Among 11 crystals of space group R-3m that contain nitrogen, the search looks for one with a transverse speed of sound of 4.19 km/s, within 0.10 km/s. Each candidate is calculated separately with MACE-MPA-0 in MACE.

For all candidates, the mean atomic mass is known beforehand:

| candidate | mean atomic mass (u) |
|---|---|
| Sc3AlN4 | 27.2 |
| Hf3Si3N8 | 52.3 |
| ZrCrN2 | 42.8 |
| Ti4AlN5 | 28.8 |
| Hf3W2N5 | 97.3 |
| Y3In2N5 | 56.6 |
| YSc2AlN4 | 32.7 |
| In2CN | 63.9 |
| Zr4MoN5 | 53.1 |
| Ga3AlN4 | 36.5 |
| Ga4InN5 | 46.4 |

Earlier results for crystals of space group R-3m that contain nitrogen show that those with a higher mean atomic mass mostly have a lower transverse speed of sound. The search uses this to choose the next candidate.

The search starts with Ti4AlN5, which gives 5.40 km/s. With the value too high, Hf3Si3N8 follows, with a higher mean atomic mass of 52.3 u. It yields 4.19 km/s. This crystal meets the target of 4.19 km/s, found after two runs.